The task is to find, among 13 films that contain gallium, a crystal whose surface energy is 2.589 J/m² within 0.050 J/m². I run PET-MAD-S 1.6+D3(BJ) in UPET for one candidate after another. Here is the mean nearest-neighbour distance of each candidate, as known from previous calculations.

<table>
<tr><th>candidate</th><th>crystal structure</th><th>film</th><th>mean nearest-neighbour distance (Å)</th></tr>
<tr><td>GaAlAs2(11-20)</td><td>P3m1</td><td>6.0 Å</td><td>2.4224</td></tr>
<tr><td>AlGa4As5(11-20)</td><td>R3m</td><td>4.0 Å</td><td>2.4017</td></tr>
<tr><td>Al2GaP3(100)</td><td>I-4m2</td><td>3.9 Å</td><td>2.2875</td></tr>
<tr><td>GaInN2(10-10)</td><td>R-3m</td><td>4.5 Å</td><td>1.9787</td></tr>
<tr><td>GaIn4As5(100)</td><td>Imm2</td><td>8.6 Å</td><td>2.5471</td></tr>
<tr><td>GaAl3N4(11-20)</td><td>P3m1</td><td>7.9 Å</td><td>1.8408</td></tr>
<tr><td>ZnGaPS(11-20)</td><td>R3m</td><td>5.7 Å</td><td>2.2933</td></tr>
<tr><td>GaCuSe2(110)</td><td>I-42d</td><td>4.0 Å</td><td>2.3341</td></tr>
<tr><td>GaAlP2(11-20)</td><td>P3m1</td><td>3.8 Å</td><td>2.2862</td></tr>
<tr><td>Ga3As2P(100)</td><td>Pmn2_1</td><td>4.0 Å</td><td>2.3539</td></tr>
<tr><td>GaAs(110)</td><td>zinc blende</td><td>4.0 Å</td><td>2.4022</td></tr>
<tr><td>GaInP2(11-20)</td><td>P3m1</td><td>6.0 Å</td><td>2.3779</td></tr>
<tr><td>Al2GaAs2P(010)</td><td>Cm</td><td>6.0 Å</td><td>2.3718</td></tr>
</table>

Among films that contain gallium, earlier results show that a larger mean nearest-neighbour distance mostly comes with a lower surface energy. So I use the mean nearest-neighbour distance to decide which candidate to try.

The first candidate is Ga3As2P(100), and its surface energy comes out as 0.732 J/m². I need a higher value, so I go to a crystal with a smaller mean nearest-neighbour distance. For GaAl3N4(11-20), with 1.8408 Å, I get 2.589 J/m². With this result I have found the crystal I was looking for.